The biaxial strain in the (001) plane at which the volume per atom of AlInCdO4 (Imma) reaches 12.54 Å³ within 0.02 Å³ is sought. It is determined by MACE-MPA-0 calculations with MACE 0.3.16. Calculations can be carried out only at 0, +1.5, +3 and +4.5 %.

The first run, at +1.5 %, gives 12.67 Å³. It is known that stretching a crystal usually gives it more volume. With the current value too high, 0 % was therefore chosen next, and 12.53 Å³ was obtained. With this, 12.54 Å³ is matched within the tolerance after two runs, and the search is closed.